Runs with LDA in GPAW search for the pressure that brings the maximum zone-centre phonon frequency without LO shift of VC (rock salt) to 594 cm⁻¹, within 3 cm⁻¹. Runs are possible only at 0, 5, 10, 15 and 20 GPa.

Starting at 0 GPa yields 577 cm⁻¹.

Already at an end of the range, the first run gave a value that is too low. That leaves settings on one side only. Next is 5 GPa, which gives 593 cm⁻¹. Here the search ends, since the result is within the tolerance.